The goal is to find, among 10 films that contain oxygen, a crystal with an electron affinity of 4.05 eV. A deviation of 0.20 eV is accepted. The electron affinity of each candidate is computed separately with HSE06@PBE in GPAW. The geometries used here come from an earlier relaxation with LDA. For each candidate, the band gap is already available from earlier calculations. These values are collected in the following table.

```
candidate,crystal structure,film,band gap (eV)
MgSiO3(001),Pnma,7.1 Å,5.29
CaHfO2F2(11-20),R3m,5.5 Å,6.13
Mg2ZnO3(100),P2_1/m,5.1 Å,2.63
BaCO3(001),Pnma,13.3 Å,4.94
MgGeO3(11-20),R-3,4.9 Å,4.48
HfSiO4(010),Cmmm,12.9 Å,3.56
ZnSnO3(001),C2/m,17.4 Å,3.14
CdO(110),–,"14 Å, Cd at the surface",1.02
SnSiO4(010),Cmmm,9.6 Å,3.21
MgO(001),rock salt,6.2 Å,5.11
```

For films that contain oxygen, earlier results link the band gap and the electron affinity. Where the band gap is larger, the electron affinity is mostly smaller. This guides the selection.

First, MgSiO3(001) is calculated. The result is 2.73 eV.

This is too low. A crystal with a smaller band gap is next: HfSiO4(010), with 3.56 eV. It gives 4.96 eV.

The target is estimated at a band gap of about 4.27 eV by a straight line through the last two points, and MgGeO3(11-20), with 4.48 eV, is the closest remaining choice. It gives 3.68 eV.

After three runs, the screening stops without a suitable crystal. The wanted band gap should lie between 3.56 eV and 4.48 eV, given the results and the rule that guided the search. No candidate left to try falls inside this window. The nearest value came from MgGeO3(11-20), with 3.68 eV.